Screening band gaps of crystals that contain barium

The aim is a band gap of 2.40 eV, within 0.10 eV, among 11 crystals that contain barium. Each candidate gets its own LAK calculation in VASP 6.6.1. No relaxation was part of these runs. The structures had already been relaxed with PBEsol. The mean atomic mass of each candidate is already known and is listed below.

```
candidate	mean atomic mass (u)
BaSr3BiSb (Imm2)	121.8
BaClF (P4/nmm)	63.9
BaSrZrTiO6 (Pmm2)	46.0
BaTiO3 (R3m)	46.6
BaSrTi2O6 (P4/mmm)	41.7
Ba2TaRuO6 (P4/mmm)	65.3
BaSrBi (I4/mmm)	144.6
BaCd2S3 (Cmmm)	76.4
Ba2TaInO6 (P4/mmm)	66.6
BaPtSn (P-6m2)	150.4
Ba3ZrTi2O9 (P4mm)	49.5
```

Within crystals that contain barium, earlier results mostly pair a higher mean atomic mass with a smaller band gap. The selection follows this. The search starts with BaCd2S3, whose band gap comes out at 0.31 eV. Too low. Next is BaSrTi2O6, which has a lower mean atomic mass (41.7 u), giving 2.39 eV. Found it. This crystal meets the tolerance after two runs.